## Target lattice parameter b for SiGeO4 (C2/m): a scan over pressure

The target is a lattice parameter b of 5.628 Å for SiGeO4 (C2/m), with a tolerance of 0.001 Å. The setting varied is the pressure. Each run uses rigid-ion Morse in LAMMPS. The set of possible settings was limited to 0, 1.5, 3 and 6 GPa.

The first run, at 0 GPa, gives 5.634 Å.

The value obtained so far is too high. Since pressure usually shortens the lattice parameters, the search moves to 1.5 GPa. This run gives 5.629 Å. This value meets the target of 5.628 Å within the tolerance. The search is complete.